# Finding the biaxial strain in the (001) plane at which SiGeSn2O8 (Pmmm) reaches a target density

At what biaxial strain in the (001) plane is the density of SiGeSn2O8 (Pmmm) 6.00 g/cm³, to within 0.01 g/cm³? We find out with AM05 calculations in SIESTA. Runs are possible only at -1, -0.5, 0, +0.5 and +1 %.

At 0 %, the first result is 5.97 g/cm³.

Because stretching a crystal usually lowers its density, a value that is too low calls for a step toward -1 %. That run yields 6.07 g/cm³.

A straight line through the last two runs reaches the target near -0.30 %. The nearest available setting is -0.5 %, which gives 6.02 g/cm³.

No setting reaches 6.00 g/cm³ within the tolerance. -0.5 % and 0 % are neighbours, and their results bracket the target, but neither lies within the tolerance. The closest is -0.5 %, with 6.02 g/cm³. A straight line between the two results reaches 6.00 g/cm³ at about -0.30 %.